# Which pressure brings the lattice parameter a of LaFeO3 (R-3c) to a set value?

The task is to find the pressure at which LaFeO3 (R-3c) has a lattice parameter a of 5.531 Å, within 0.003 Å. Calculations with PBEsol in VASP 6.6.1 provide the answer. You can run the calculation only at 0, 2, 4 and 6 GPa.

A first calculation at 0 GPa gives 5.551 Å. So far the result is too high. We know that pressure usually shortens the lattice parameters. This tells us which side to search, and the next run uses 2 GPa, which gives 5.532 Å. This lies within the tolerance, so the search stops.